## Target minimum direct gap for MgGeN2 (Pna2_1): a search over biaxial strain in the (001) plane

The aim is to find the biaxial strain in the (001) plane at which MgGeN2 (Pna2_1) has a minimum direct gap of 2.746 eV, to within 0.020 eV. I use PBE in CP2K. The geometries come from an earlier relaxation with PBEsol. The settings I can compute are limited to -1.5, -0.75, 0, +0.75 and +1.5 %.

Run one, at 0 %: 2.861 eV. This is too high. A single run does not tell me the direction, so I add a run at −1.5 % and get 3.021 eV. Fitting a straight line to the last two runs, I expect the target near +1.08 %. The run at +0.75 %, the nearest option, gives 2.732 eV. The value is close enough to 2.746 eV, so I end the search after three runs.